We next determine the biaxial strain in the (001) plane that gives Sc2SiGeO7 (Cm) a mean nearest-neighbour distance of 1.7698 Å, within 0.0005 Å, through a series of PET-OMat-S calculations in UPET 0.3.1. Runs are available at -1.6, -0.8, 0, +0.8 and +1.6 % and at no other settings.

At 0 %, the starting point, the result is 1.7644 Å. The value so far is too low. Since stretching a crystal usually moves its atoms apart, the next run moved to +0.8 %, which gave 1.7668 Å.

The linear estimate based on the last two runs is about +1.80 %. Running at +1.6 %, the nearest setting on offer, gives 1.7696 Å. That result lies within the tolerance, and no further runs were needed. The search took three runs in total.

All of the runs described above are summarised in the following table, in chronological order.

```
strain (%),mean nearest-neighbour distance (Å)
0,1.7644
0.8,1.7668
1.6,1.7696
```